## Biaxial strain in the (0001) plane as a handle on the strain normal to the plane of TiMnO3 (R3c)

The goal is to find the biaxial strain in the (0001) plane at which the strain normal to the plane for TiMnO3 (R3c) comes to -1.430 %, within 0.300 %. I ran PBE calculations in VASP at several settings. The calculations can only be done at -3, -1.5, +1.5 and +3 %. Any answer has to come from that set.

The first setting tried is +3 %, which gives -2.484 %.

As the value is too low and a crystal that is stretched in a plane usually gets thinner across it, the search shifts to +1.5 %. That run gave -1.291 %.

This one is inside the tolerance, which ends the search.